This search concerns 10 crystals of four elements, of which one with a maximum zone-centre phonon frequency without LO shift within 10.00 cm⁻¹ of 166.70 cm⁻¹ is to be found. Each candidate is evaluated separately in MACE 0.3.16 with MACE-MPA-0. The mean nearest-neighbour distance of each candidate is known from earlier calculations and is listed below.

| candidate | structure | mean nearest-neighbour distance (Å) |
|---|---|---|
| ZrTi2PbO6 | I-42m | 2.0962 |
| CaMnPBr | P4/mmm | 2.7013 |
| Ca3TaAs2C | P-6m2 | 2.6258 |
| Zn5HgTeS5 | P3m1 | 2.4082 |
| SrTi2PbO6 | I4mm | 2.0435 |
| NaLiIr2O4 | P2/m | 2.1555 |
| ScFe2BiO6 | R3 | 2.0495 |
| CuAuSnBi | P3m1 | 2.7343 |
| ErNiCuSi2 | I-4m2 | 2.4844 |
| Ca2InAuO4 | P4/mmm | 2.2571 |

Among crystals of four elements, a larger mean nearest-neighbour distance has mostly been found together with a lower maximum zone-centre phonon frequency without LO shift in earlier results, and the search is guided accordingly. ScFe2BiO6 was calculated first and yielded 568.97 cm⁻¹. To bring the value down, the search moved to a larger mean nearest-neighbour distance: CaMnPBr, with 2.7013 Å, gave 296.97 cm⁻¹. As the last result is too high, CuAuSnBi, with a larger mean nearest-neighbour distance (2.7343 Å), was calculated next and gave 167.93 cm⁻¹. The value falls within the tolerance, so the search was stopped at this crystal.